Among 8 point defects in crystals that contain molybdenum, we look for one with a substitution energy of 1.46 eV within 0.07 eV, calculating candidates one at a time with LDA in SIESTA.

The distance to the site's neighbours of each candidate, known from earlier calculations, is listed below.

| candidate | crystal structure | defect | mean distance to neighbours (Å) |
|---|---|---|---|
| WMoSe2S2 | P-6m2 | Sc-doped, cell of 24 atoms | 2.4843 |
| WMoTeS3 | P3m1 | N-doped, cell of 24 atoms | 2.0145 |
| Mo2Te3S | P3m1 | P-doped, cell of 24 atoms | 2.4266 |
| ZrMoS4 | P-6m2 | V-doped, cell of 24 atoms | 2.3572 |
| TaMoSe2S2 | P3m1 | As-doped, cell of 24 atoms | 2.5530 |
| W3MoTe4Se4 | Pmm2 | Bi-doped, cell of 24 atoms | 2.8647 |
| BaMoO4 | I4_1/a | Na-doped, cell of 24 atoms | 2.6022 |
| VW2MoS8 | Pmm2 | Re-doped, cell of 24 atoms | 2.3827 |

Earlier results for point defects in crystals that contain molybdenum show that those with a larger distance to the site's neighbours mostly have a higher substitution energy, which guides the choice. The search begins with V-doped ZrMoS4, with a substitution energy of 1.05 eV. A larger distance to the site's neighbours should raise the result, so Re-doped VW2MoS8 (2.3827 Å) is calculated next, giving 0.97 eV. Contrary to the rule of thumb, the result moved away from the target with Re-doped VW2MoS8. Factors other than the distance to the site's neighbours play a role, and we go on. A larger distance to the site's neighbours should raise the result, so P-doped Mo2Te3S (2.4266 Å) is calculated next, giving 1.41 eV. The search therefore ends here, with this crystal as the one sought.